### Selecting among crystals that contain carbon by minimum direct gap

The task is to find, among 9 crystals that contain carbon, a crystal with a minimum direct gap of 1.97 eV. The tolerance is 0.10 eV. The calculations use TM in VASP 6.6.1, one candidate at a time.

Earlier calculations give the mean nearest-neighbour distance of each candidate. The table lists them.

| candidate | structure | mean nearest-neighbour distance (Å) |
|---|---|---|
| TiSi2C3 | P3m1 | 1.91 |
| MgCN2 | R-3m | 1.47 |
| LiGaC | half-Heusler | 2.14 |
| AlSiCN | P3m1 | 1.85 |
| Al4SeC2S | I-4 | 2.07 |
| SiC | wurtzite | 1.88 |
| GaSiCN | P3m1 | 1.85 |
| InSiCN | P3m1 | 1.89 |
| LiAlC | half-Heusler | 2.11 |

Within crystals that contain carbon, crystals with a larger mean nearest-neighbour distance mostly show a smaller minimum direct gap. This comes from earlier results. It guides which candidate we try.

SiC is the first candidate. It gives a minimum direct gap of 3.96 eV.

Since the result is too high, the next candidate has a larger mean nearest-neighbour distance. It is LiGaC, whose mean nearest-neighbour distance is 2.14 Å. The calculation gives 1.94 eV.

This is within the tolerance of the target. This crystal is the one we were looking for.